The question addressed here is which of 13 crystals that contain carbon reaches a minimum direct gap of 2.995 eV, allowing a deviation of 0.100 eV. Candidates were calculated singly with rMGGAC in VASP 6.6.1. Structural relaxation was carried out beforehand with HSE06+D3, and the resulting structures were used without further change. The table below lists the mean atomic mass of each candidate, which is already known.

| candidate | structure | mean atomic mass (u) |
|---|---|---|
| ZnH6C2 | P2_1/c | 11 |
| H4CSN2 | P-42_1m | 10 |
| CS2 | rutile | 25 |
| SeCO | R3m | 36 |
| H4CSN2 | Pmc2_1 | 10 |
| H4SeCN2 | Pmc2_1 | 15 |
| TeCO | R3m | 52 |
| Se2C | rutile | 57 |
| TeH4CN2 | Pnma | 21 |
| H4CN2O | Pnma | 8 |
| H4CN2O | P-42_1m | 8 |
| H5C9SClO | P-1 | 12 |
| CSO | R3m | 20 |

In earlier results for crystals that contain carbon, crystals with a higher mean atomic mass have mostly shown a smaller minimum direct gap. This observation is used to choose among the candidates.

1. The value obtained for CSO, the starting candidate, is 5.847 eV.
2. To lower the result, a candidate with a higher mean atomic mass is needed. TeCO, at 52 u, gives 3.734 eV.
3. The next candidate is Se2C, selected for its higher mean atomic mass of 57 u, since the previous value was too high. Its result is 2.940 eV.

This crystal meets the target within the tolerance and is the one sought.